This section searches for the biaxial strain in the (001) plane at which PbO2 (Pa-3) has an in-plane stress of 1.2 GPa, within 0.2 GPa. The runs use r2SCAN in VASP 6.6.1. No values are stored for settings other than -1, -0.5, +0.5 and +1 %.

The search opens with a run at +1 %, which gives 2.1 GPa.

It is known that more stretching needs more tensile stress. With the current value too high, the next setting is +0.5 %, and it gives 1.1 GPa.

This is within the tolerance, so the search ends here.

The value of 1.2 GPa itself would fall at about +0.550 %, by interpolation between the runs.